The question is at which share of P replaced by Sb the volume per atom of ZnGeP2 (I-42d) reaches 26.946 Å³, within 0.500 Å³. This is answered by calculations with PET-OMat-S in UPET. It should be kept in mind that calculations are possible at 0, 25, 50, 75 and 100 % and at no other settings.

At 50 %, a value of 24.819 Å³ is obtained.

The value is below the target. Since a single run does not show which way to go, a second one was made at 100 %, giving 29.624 Å³.

A straight line through the last two runs reaches the target at about 72 %. The nearest available setting is 75 %, which gives 27.045 Å³.

The target is reached at 75 %, where 27.045 Å³ is obtained. This took three runs.